This section determines the biaxial strain in the plane normal to [001] for which CaO (NiAs type) attains a band gap of 3.56 eV, to within 0.01 eV, using PBEsol calculations in the unnamed code. Only the settings -4.07, -3.79, -0.77, -0.55, 0 and +0.85 % are available for the runs.

As a starting point, a run at 0 % yields 3.77 eV. With the value above the target and only one run available, it is not clear in which direction to proceed, so the setting is tried at +0.85 % as well. This gives 3.80 eV. The change was in the wrong direction. Reversing it, a calculation at -0.77 % gives 3.74 eV.

The change was in the right direction, though too small, and the setting is therefore taken further, to -3.79 %. The result is 3.58 eV. The last two runs define a straight line that crosses the target at about -4.17 %. Of the available settings, -4.07 % is closest, and it yields 3.56 eV. This is within the tolerance, and the search ends here after five runs.